Tuning the in-plane stress of Co2PdPt (Pmmm) by biaxial strain in the (001) plane

Calculations with PET-OMat-S in UPET 0.3.1 serve to establish the biaxial strain in the (001) plane at which Co2PdPt (Pmmm) attains an in-plane stress of -2.571 GPa, within 0.500 GPa. The available runs are restricted to the settings -1.5, -0.75, +0.75 and +1.5 %.

Starting at +0.75 %, the calculation returns 2.602 GPa.

As the current value is too high and more stretching needs more tensile stress, the search moves to -0.75 %. The result there is -2.506 GPa. This lies within the tolerance, and the search is complete after two runs.